Which pressure gives LiBS2 (R3m) a mean nearest-neighbour distance of 1.961 Å within 0.002 Å? Runs with SevenNet-l3i5 in SevenNet answer this. The available settings are limited to 0, 2, 4, 6 and 8 GPa.

Starting at 0 GPa, the result is 1.989 Å. Current value: too high. Because pressure usually brings the atoms closer together, the search moves to 2 GPa and obtains 1.976 Å.

By a straight line through the last two runs, the target lies at about 4.3 GPa. Run at 4 GPa, the nearest available: 1.965 Å. Still short of the target after a step the right way. At 6 GPa, further on, the result is 1.954 Å. No setting meets the target of 1.961 Å. The neighbouring settings 4 GPa and 6 GPa bracket it, but neither is within tolerance. Closest is 4 GPa with 1.965 Å. A linear interpolation reaches the target at about 4.7 GPa.